## Exercise: the strain along [001] under uniaxial stress that gives MoB (I4_1/amd) a chosen volume per atom

The volume per atom of MoB (I4_1/amd) is to reach 10.346 Å³, within 0.008 Å³, by a suitable choice of strain along [001] under uniaxial stress. Calculations with r2SCAN in the unnamed code find it. Only the settings 0, +1, +2 and +3 % can be used for runs.

Run 1, at 0 %, gives 10.291 Å³.

Because stretching a crystal usually gives it more volume, a result that is too low calls for +1 % next. It gives 10.345 Å³.

This lies within the tolerance, so the search ends after two runs.